## Among sheets that contain tellurium: a crystal with a target effective electron mass

For 10 sheets that contain tellurium, an effective electron mass of 0.318 mₑ is sought, within 0.010 mₑ. One candidate at a time is calculated, using r2SCAN+rVV10 in the unnamed plane-wave code. Earlier work provides minimum direct gap for each candidate, as listed in the following table.

```json
[
  {"candidate": "Bi2Te3", "form": "2 layers", "minimum direct gap (eV)": 0.88},
  {"candidate": "PbBi2Te4", "form": "2 layers", "minimum direct gap (eV)": 0.93},
  {"candidate": "Bi3SbTe5Se", "form": "2 layers", "minimum direct gap (eV)": 0.75},
  {"candidate": "SnBiSbTe4", "form": "single layer", "minimum direct gap (eV)": 0.90},
  {"candidate": "BiSbTe3", "form": "2 layers", "minimum direct gap (eV)": 0.74},
  {"candidate": "ScInTe3", "form": "2 layers", "minimum direct gap (eV)": 0.95},
  {"candidate": "WMoTe4", "form": "single layer", "minimum direct gap (eV)": 1.17},
  {"candidate": "WTe2", "form": "single layer", "minimum direct gap (eV)": 1.18},
  {"candidate": "GeBi2Te4", "form": "2 layers", "minimum direct gap (eV)": 0.94},
  {"candidate": "MoTe2", "form": "single layer", "minimum direct gap (eV)": 1.17}
]
```

Earlier results are available for sheets that contain tellurium. They show that those with a larger minimum direct gap mostly have a larger effective electron mass, and the candidates are chosen accordingly.

A first calculation is made for Bi2Te3. It gives 0.099 mₑ. Too low a value is found. Next comes WMoTe4, whose minimum direct gap is larger, at 1.17 eV. The result is 0.404 mₑ. The value is too high. The next candidate, ScInTe3, has a smaller minimum direct gap (0.95 eV). For it, 0.319 mₑ is obtained. This crystal meets the requirement. The search is finished after three runs.